## Finding the biaxial strain in the (0001) plane that gives BiFeO3 (R3c) a chosen minimum optical phonon frequency

We want to find the biaxial strain in the (0001) plane at which BiFeO3 (R3c) has a minimum optical phonon frequency of 80.6 cm⁻¹, give or take 0.6 cm⁻¹. To find it, we run HSE06 calculations in the unnamed plane-wave code. The available settings are limited to -3, -2, -1 and 0 %.

At 0 %, the first calculation yields 76.4 cm⁻¹. The value from the first run, made at one end of the range of settings, is too low. The remaining candidates all lie on one side of it. Taking -2 % next, we get 84.3 cm⁻¹.

A linear estimate from the last two runs points to about -1.1 %. The nearest setting we can use is -1 %, and it gives 80.7 cm⁻¹. This is close enough to the target, and no further runs are needed.